The task is to find the share of In replaced by Al at which InN (zinc blende) has a transverse speed of sound of 6.061 km/s, within 0.200 km/s. I use SevenNet-l3i5 in SevenNet 0.13.0 for the calculations. I can only run the calculations at 0, 25, 50, 75 and 100 %, so the answer must be picked from these settings.

I start at 0 % and get 2.645 km/s. Too low on the first run, at a setting that cannot be pushed further: so the remaining candidates all lie on one side. The next run uses 25 % and gives 3.130 km/s. I keep going the same way, to 50 %, since the last step was right but too short. It yields 3.759 km/s. I moved in the right direction but fell short, so the next run is at 100 %, further on. It gives 5.934 km/s. Close enough: the search finishes here, after four runs in total.

I summarize the runs described so far in this table, keeping the order in which they were done.

```
share replaced (%)  transverse speed of sound (km/s)
0                                              2.645
25                                             3.130
50                                             3.759
100                                            5.934
```